At what biaxial strain in the (0001) plane does SnS2 (CdI2 type) have a minimum direct gap of 1.275 eV, within 0.030 eV? LDA (VWN) runs in FLEUR MaX-R8.1 are used to find out. Geometries were taken from PBE+D3(BJ) relaxations done before these calculations. The available settings are -1, -0.5, 0, +0.5 and +1 %, and nothing in between can be run.

At 0 %, the first result is 1.422 eV. Above target. A second run at -0.5 % is needed to see the direction, and it gives 1.551 eV. The last two results, joined by a straight line, point to about +0.57 %. At +0.5 %, the closest setting, the value is 1.293 eV. This lies within the tolerance. Done in three runs.